Calculations with PBEsol in the unnamed code, done for one candidate at a time, are used to find which of 15 point defects in crystals that contain magnesium has a substitution energy of 1.53 eV, within 0.20 eV.

Listed below is the change in volume per atom for each candidate, as found in earlier calculations.

| candidate | crystal structure | defect | change in volume (%) |
|---|---|---|---|
| LiMg6MnO8 | P4/mmm | Cl-doped, cell of 32 atoms | 5.90 |
| Mg2Pd3Si | R-3m | Ge-doped, cell of 24 atoms | 0.86 |
| MgCd5Te6 | P3m1 | Cu-doped, cell of 36 atoms | -1.99 |
| KMgP | Cmme | Ba-doped, −4.5% biaxial strain in the (110) plane, cell of 24 atoms | 0.23 |
| Mg2Zn4Te3S3 | Cm | Au-doped, cell of 36 atoms | -0.49 |
| MgScGaSnN4 | Pm | Si-doped, +3.6% biaxial strain in the (100) plane, cell of 32 atoms | 4.36 |
| MgGaInO4 | R3m | Pb-doped, cell of 28 atoms | 2.29 |
| Mg3Pb4Se4S3 | R3m | As-doped, cell of 42 atoms | -0.41 |
| MgVO2 | C2/m | Sr-doped, cell of 32 atoms | 4.52 |
| MgSnAsP | I2_12_12_1 | In-doped, cell of 40 atoms | 1.01 |
| MgS | P6_3mc | In-doped, cell of 32 atoms | 1.87 |
| MgCN2 | R-3m | In-doped, cell of 64 atoms | 1.77 |
| Mg2InSbN4 | Pmn2_1 | As-doped, cell of 32 atoms | -2.06 |
| Mg7ZnS8 | Cmmm | Bi-doped, cell of 48 atoms | 2.57 |
| MgTi2O5 | Cmcm | S-doped, cell of 48 atoms | 2.32 |

Guiding the choice is a trend seen in earlier results for point defects in crystals that contain magnesium: a larger change in volume per atom mostly goes with a higher substitution energy.

Starting with Cu-doped MgCd5Te6, the calculation gives 1.25 eV. Since the result is too low, the next candidate has a larger change in volume per atom. Au-doped Mg2Zn4Te3S3, with -0.49 %, gives 1.49 eV. That is close enough to 1.53 eV, so the search stops after two runs.